Runs with MACE-MPA-0 in MACE determine at which thickness of a film with (001) faces the mean nearest-neighbour distance of RuSi (P2_13) comes to 2.4302 Å, within 0.0010 Å. Results can be obtained for 7.1, 11.8, 16.6 and 21.3 Å, but not for intermediate or other settings.

The run at 21.3 Å comes first and gives 2.4200 Å.

With the value of the first run too low at the extreme setting, the search can proceed in one direction only. It continues with 11.8 Å, giving 2.4307 Å.

With the target of 2.4302 Å met within tolerance, no further run is needed. The search took two runs.